The question considered here is the pressure at which Cr3MoO8 (Cmmm) attains a density of 5.232 g/cm³, with a tolerance of 0.010 g/cm³. Calculations with PBE, carried out in VASP, are used to answer it. Calculations are available only at 0, 1.5, 3 and 6 GPa.

A first calculation at 0 GPa yields 5.130 g/cm³. Pressure raises the density, as is known. As the value so far is too low, the search continues with 1.5 GPa, which produces 5.166 g/cm³. The last two results, joined by a straight line, point to about 4.2 GPa. The nearest available setting is used, at 3 GPa, and gives 5.200 g/cm³. The result approached the target without reaching it, so the search continues in the same direction. At 6 GPa the value is 5.268 g/cm³. Between the neighbouring settings 3 GPa and 6 GPa the result passes through 5.232 g/cm³, but neither setting gives a value within the tolerance. The closest result, 5.200 g/cm³, belongs to 3 GPa. A linear estimate places the target at about 4.4 GPa.